# Locating a target volume per atom for Sc4AlGaN6 (C2/m) by varying the biaxial strain in the (001) plane

Calculations with UPET, using PET-OMat-S, are employed to determine the biaxial strain in the (001) plane at which the volume per atom of Sc4AlGaN6 (C2/m) equals 11.10 Å³ to within 0.02 Å³. Calculations are, however, available only at 0, +0.8, +1.6 and +2.4 %, so the answer must be drawn from these settings alone.

At 0 %, the calculation yields 10.81 Å³. It is known that stretching a crystal usually gives it more volume. As the result obtained so far is too low, the search moves accordingly to +0.8 %, where the value is 10.95 Å³. Taking the last two results to lie on a straight line gives an estimate of about +1.66 %, and the run is made at the nearest available setting, +1.6 %. It gives 11.09 Å³. The search ends at +1.6 %, which gives 11.09 Å³ and thus meets the target of 11.10 Å³. It required three runs.